The problem is to find which of 13 crystals that contain germanium has a band gap of 1.9 eV, within 0.2 eV. The band gap is calculated with SCAN in VASP, for one candidate at a time. The crystal structures used here had previously been relaxed with PBE. The known values of the mean atomic mass for the candidates are given in the following table.

\begin{tabular}{lr}
\hline
candidate & mean atomic mass (u) \\
\hline
SiGe4 (C2/m) & 63.72 \\
Ta2ZnGe (Pmmm) & 124.98 \\
Si9Ge (R3m) & 32.54 \\
HfSiGeO6 (P2) & 41.69 \\
Zr2HfGeO8 (P1) & 46.80 \\
Si2GeSn3C6 (Cm) & 46.42 \\
Co2SiGe (P2\_1/m) & 54.65 \\
Co4Si3Ge (R3) & 49.08 \\
Si5GeN8 (Pm) & 23.22 \\
Si4Ge (C2/m) & 36.99 \\
Ti3GeO8 (P2/m) & 28.69 \\
HfSiGe2 (P-4m2) & 87.96 \\
Si4GeSnC4 (P3m1) & 35.17 \\
\hline
\end{tabular}

Earlier results for crystals that contain germanium show that those with a higher mean atomic mass mostly have a smaller band gap. This guides the choice of the next candidate.

We begin with Co2SiGe, for which the calculation gives 0.0 eV. The result falls short of the target. We therefore turn to Ti3GeO8, whose mean atomic mass is lower at 28.69 u, and obtain 2.0 eV. The result matches the target of 1.9 eV within the tolerance, so this is the crystal we were looking for.